Our aim is a volume per atom of 20.80 Å³ for SrTiSi2 (Pmc2_1), within 0.10 Å³. The setting to vary is the pressure, and each run is a PET-OMAD-S calculation in UPET. Runs can be done at 0, 2, 4 and 8 GPa, but not at any setting in between or beyond.

The first run, at 0 GPa, gives 21.54 Å³.

The value we have is too high, and we know that pressure lowers the volume per atom. That points us to 4 GPa. This run gives 20.19 Å³.

From a straight line through the two latest results, the target should be reached at about 2.2 GPa. Running at 2 GPa, the nearest option, gives 20.86 Å³.

This result is close enough, so no further runs are needed.